## Searching crystals that contain hydrogen for a target density

The task is to find, among 13 crystals that contain hydrogen, a crystal with a density of 1.679 g/cm³, within 0.070 g/cm³. Each candidate is calculated in turn with rVV10 in the unnamed plane-wave code.

Here are the candidates together with their known mean atomic mass.

| candidate | mean atomic mass (u) |
|---|---|
| TeH2C10O2F4 (P-1) | 18.8 |
| CdH14C14N2Cl2O (P-1) | 12.0 |
| H6C13S4 (P-1) | 12.6 |
| H2C7O6 (P-1) | 12.1 |
| PbH9C3Cl (P2_1/m) | 20.6 |
| H7C14N2Cl (P-1) | 9.9 |
| H4C5 (P2_1/c) | 7.1 |
| H4C9SN2 (C2/m) | 10.8 |
| GeH9C3I (P2_1/m) | 17.5 |
| MgH6C2 (P2_1/c) | 6.0 |
| H2C6S2I2O (P-1) | 31.4 |
| Au5HBr4 (I4/mmm) | 130.5 |
| H8C13 (P-1) | 7.8 |

In earlier results for crystals that contain hydrogen, mean atomic mass and density mostly rise together: a higher mean atomic mass tends to mean a higher density.

1. We start with H4C5, whose density comes out as 1.282 g/cm³.
2. That is too low, so the next candidate should have a higher mean atomic mass: H6C13S4, with 12.6 u. It gives 1.670 g/cm³.

This is close enough, so the search ends with this crystal after two runs.